This study identifies, by calculation, the strain along [001] under uniaxial stress required for the density of Ni3PtSi3Ge (Pm) to equal 8.177 g/cm³ within 0.007 g/cm³. All runs use PBE as implemented in SIESTA. The settings considered here are limited to -3, -1.5, 0, +1.5 and +3 %.

The first calculation, at +1.5 %, gives 8.099 g/cm³. The present value is too low. Because stretching a crystal usually lowers its density, the appropriate next setting is -1.5 %, and this yields 8.173 g/cm³. Agreement with 8.177 g/cm³ is thus achieved within the tolerance, concluding the search after two runs.